This section identifies a crystal among 11 point defects in crystals that contain boron whose defect formation energy equals 0.93 eV within 0.20 eV. Each candidate is calculated in turn with r2SCAN in GPAW.

Earlier calculations provide the outward shift of the neighbours of each candidate, listed in the following table.

| candidate | crystal structure | defect | mean outward shift of neighbours (Å) |
|---|---|---|---|
| MgAlB4 | Immm | Al vacancy, cell of 23 atoms | 0.01 |
| NbB2 | P6/mmm | B vacancy, cell of 23 atoms | 0.00 |
| B12BiSb2As3P6 | Pm | B vacancy (site 7 of 9), cell of 23 atoms | -0.02 |
| B2AsP | P-4m2 | B vacancy, cell of 31 atoms | 0.01 |
| B | R-3m | B vacancy (7-fold site), cell of 47 atoms | 0.04 |
| B6P | R-3m | P-on-B antisite (next to 5 B and 1 P), cell of 28 atoms | 0.11 |
| GaB2As3 | Imm2 | As vacancy (3-fold site), cell of 29 atoms | 0.04 |
| ZrB2 | P6/mmm | B vacancy, cell of 23 atoms | 0.07 |
| YB6 | Pm-3m | Y vacancy, cell of 27 atoms | -0.01 |
| YSc3B8 | P6/mmm | Sc vacancy, cell of 23 atoms | 0.02 |
| B2PN | P3m1 | P vacancy, cell of 35 atoms | -0.17 |

For point defects in crystals that contain boron, a larger outward shift of the neighbours mostly goes with a higher defect formation energy in earlier results. We use this trend to choose the next candidate.

Our first calculation, for the As vacancy in GaB2As3, gives 2.65 eV.

A smaller outward shift of the neighbours should lower the result, so we calculate the B vacancy in B12BiSb2As3P6, with -0.02 Å, and find 0.89 eV.

With this result inside the tolerance, the search identifies this crystal and concludes after two runs.